For BP (zinc blende), the biaxial strain in the (001) plane is varied until the minimum direct gap is within 0.02 eV of 4.96 eV. The runs use PBE0@PBE in GPAW. Geometries come from a prior relaxation with PBE. No runs can be made at settings other than 0, +0.8, +1.6 and +2.4 %.

A first run at +0.8 % yields 4.81 eV.

A second run at +1.6 % is needed to establish the direction, since the first value is too low. It gives 4.68 eV.

The last two runs define a straight line that meets the target at about -0.12 %. Running at the nearest available setting, 0 %, gives 4.95 eV.

This is within the tolerance, and the search ends here.

All runs are summarised below in order of execution.

| strain (%) | minimum direct gap (eV) |
|---|---|
| 0.8 | 4.81 |
| 1.6 | 4.68 |
| 0 | 4.95 |